The question for AlGaIn4N6 (P3m1) is at which strain along [11-20] under uniaxial stress its volume per atom reaches 14.49 Å³, within 0.01 Å³. We answer it with PET-OMat-S calculations in UPET. We can run the calculations at -1, 0, +1 and +2 % and at no other settings.

First up is 0 %, giving 14.42 Å³. So far the result is too low. We know that stretching a crystal usually gives it more volume, so that points to +2 % as the next setting. It gives 14.55 Å³. A linear estimate from the last two points puts the target near +1.1 %, so we run the closest setting, +1 %, and get 14.49 Å³. That is inside the tolerance, so the search stops here after three runs.